Finding a crystal with a given bulk modulus among crystals that contain gallium

In this example we search among 17 crystals that contain gallium. The goal is a bulk modulus of 165 GPa, within 7 GPa. We run SevenNet-0 calculations in SevenNet 0.13.0, one candidate after another.

Before we start, let us look at what is known. Earlier calculations provide the volume per atom of each candidate. The table lists them.

```
candidate           volume per atom (Å³)
YScGa2O6 (P-3m1)                  12.070
Sc2GaInO6 (P1)                    12.410
YGa4N5 (R-3m)                     10.815
Li3AlGa2S6 (C2/m)                 16.586
Ga4SbAsP2 (P-42m)                 23.286
Ga2In2SiO8 (C2/m)                 12.497
Sc3Ga2N5 (C2/m)                   10.837
Mn4AlGaB4 (C2/m)                   9.305
Sc3GaN4 (R-3m)                    10.959
Ga5SbAs4 (R3m)                    24.901
ScAlGa2O6 (R3)                    10.160
Sc2AlGa2N5 (R3m)                  10.086
LuGaAg2O4 (C2/m)                  14.228
GaIn2BiO6 (R3)                    13.305
Zn2GaNO2 (Cmc2_1)                 12.239
Sr2GaAuO4 (P4/mmm)                15.088
Al2GaSb2As (P3m1)                 27.750
```

For crystals that contain gallium, a larger volume per atom mostly goes with a lower bulk modulus. Earlier results show this. It helps us pick the next candidate.

The search starts at Ga4SbAsP2. There the bulk modulus is 61 GPa. The result is below what we want. We turn to LuGaAg2O4, which has a smaller volume per atom of 14.228 Å³. Its calculation gives 122 GPa. This result is too low. So we pick a crystal with a smaller volume per atom. We choose ScAlGa2O6, whose volume per atom is 10.160 Å³. It gives 195 GPa. A straight line through the last two results puts the target at a volume per atom of about 11.832 Å³. Of the remaining candidates, YScGa2O6 comes nearest (12.070 Å³), and it gives 167 GPa. That is a match. The crystal meets the target of 165 GPa, and the search ends after four runs.